At which biaxial strain in the (0001) plane does the longitudinal speed of sound of AlN (wurtzite) come to 10.48 km/s, within 0.01 km/s? To answer this, PBEsol calculations are run in Quantum ESPRESSO at several settings. Runs are available only at the following settings: -1, -0.5, 0, +0.5 and +1 %.

A first run is made at -0.5 %. It gives 10.60 km/s. The value is too high. Since one run alone does not tell which direction lowers it, a second run follows at 0 %, giving 10.54 km/s. A straight line through the last two runs reaches the target at about +0.50 %. The nearest available setting is +0.5 %, which gives 10.48 km/s. That is close enough to the target of 10.48 km/s, and the search stops after three runs.

For reference, the following table gives each run in sequence, as it was performed.

```
strain (%)  longitudinal speed of sound (km/s)
-0.5                                     10.60
0                                        10.54
0.5                                      10.48
```